To find where the net spin moment per atom of NiMoSi (half-Heusler) comes to 0.001 μB, within 0.020 μB, we vary the thickness of a film with (110) faces and calculate each setting with PBE in VASP. We can compute the crystal only at 4, 5.9, 7.9 and 9.9 Å.

At 7.9 Å, the calculation returns 0.202 μB.

Too high. To find the direction, we add a run at 9.9 Å and obtain 0.308 μB.

Wrong direction. We switch to the other side with 5.9 Å and obtain 0.195 μB.

That step helped but fell short, and the next run goes further, to 4 Å, yielding 0.000 μB.

That is within the tolerance, so the search stops here.